This search asks which of 9 crystals that contain aluminium reaches a formation energy of -1.580 eV/atom, within 0.030 eV/atom. We use PBE in SIESTA and calculate one candidate at a time.

For each candidate, the volume per atom is known from previous calculations. These values are collected here.

| candidate | volume per atom (Å³) |
|---|---|
| AlInAsN3 (P2_1) | 13.652 |
| Al2CoCu2 (Imm2) | 12.658 |
| Al5In3Bi2Sb4P2 (Cm) | 30.783 |
| Ti2AlCu (P3m1) | 15.724 |
| AlTlAsP (Pmm2) | 26.064 |
| AlIr (CsCl type) | 13.752 |
| Al3Pt (P2/m) | 16.667 |
| MgAl (WC type) | 19.510 |
| ScAl3N4 (P3m1) | 11.642 |

To choose among the candidates, we relied on a trend seen in earlier results for crystals that contain aluminium: a larger volume per atom mostly goes with a higher formation energy. We start with Al5In3Bi2Sb4P2. Its formation energy is -0.115 eV/atom. We need to bring the value down, so the next crystal should have a smaller volume per atom. We pick Al2CoCu2 (12.658 Å³) and get -0.150 eV/atom. Since we are above the target, we look for a smaller volume per atom. For ScAl3N4 it is 11.642 Å³, and the result is -1.581 eV/atom. This crystal is therefore the one we set out to find, with -1.580 eV/atom as the target, and no further candidates needed checking.